The aim was to find the share of N replaced by C at which the lattice parameter c of HfN (rock salt) reached 4.650 Å, within 0.006 Å. This was determined by calculations with PBE in VASP 6.6.1. The calculations were restricted to 0, 33.3, 66.7 and 100 %, and no other settings were available.

At 33.3 %, the initial calculation yielded 4.567 Å. The result fell short of the target. With only one run, the direction of change was not yet known, so a further run was made at 0 %, which gave 4.537 Å.

The last step had gone in the wrong direction, so the next run was made on the other side, at 66.7 %. It gave 4.606 Å. Since the last step had not gone far enough, the next run was made beyond it, at 100 %, yielding 4.647 Å. This met the target of 4.650 Å within the tolerance, and no further runs were made.